Maximum zone-centre phonon frequency without LO shift search among crystals of space group I-4

The maximum zone-centre phonon frequency without LO shift of 9 crystals of space group I-4 is calculated one by one with PET-MAD-S 1.6 (UPET 0.3.1) until one reaches 898.52 cm⁻¹ within 20.00 cm⁻¹.

Table of candidates with mean atomic mass, known in advance:

```
candidate   mean atomic mass (u)
MgGa2GeN4                     37
Li2CdSiSe4                    59
MgSi2GeN4                     26
Al4GaP5                       33
Si4SnC5                       29
Ga5Sb4P                       87
Cd4HgTe5                     129
CdGePbS4                      74
Si4Ge5Sn                      59
```

Earlier results for crystals of space group I-4 show that a higher mean atomic mass mostly goes with a lower maximum zone-centre phonon frequency without LO shift. This guides the choice of candidates here. Run 1, MgGa2GeN4: maximum zone-centre phonon frequency without LO shift 711.45 cm⁻¹. This is too low, so the next candidate has a lower mean atomic mass: MgSi2GeN4, with 26 u. It gives 911.76 cm⁻¹. This is the crystal sought. Search closed.